Finding the biaxial strain in the (001) plane at which Sc2ZnO4 (spinel) reaches a target density

At which biaxial strain in the (001) plane does the density of Sc2ZnO4 (spinel) come to 4.481 g/cm³, within 0.009 g/cm³? This was determined from rigid-ion Morse calculations in LAMMPS. Only the settings -2, -1, 0, +1 and +2 % are accessible in the present set of runs.

The first run, at +1 %, gives 4.349 g/cm³. At this stage the result was too low. It is known that stretching a crystal usually lowers its density, so 0 % was chosen next, giving 4.392 g/cm³.

Linear estimation from the last two results places the target near −2.1 %, so we ran −2 %, which yields 4.484 g/cm³. Since this result is within the tolerance, no further runs were needed. In total, the search took three runs.